**Matching a required lattice parameter a of SiGe (wurtzite) through the share of Si replaced by Sn**

The aim of this part was to find the share of Si replaced by Sn at which the lattice parameter a of SiGe (wurtzite) reached 3.90 Å, within 0.02 Å. To answer this, calculations were run with PBEsol in the unnamed code. Calculations could be done only for the settings 0, 33.3, 50, 83.3 and 100 %, and no values between or beyond these were available.

The search began at 33.3 %, with a result of 4.03 Å.

The value was above the target. Since one run could not show the direction, a second run was made at 83.3 %, which gave 4.24 Å.

A linear estimate based on the last two runs gave about 2 %. The run at the nearest available setting, 0 %, gave 3.90 Å.

Since this lay within the tolerance, no further runs were needed, and three runs had been made in total.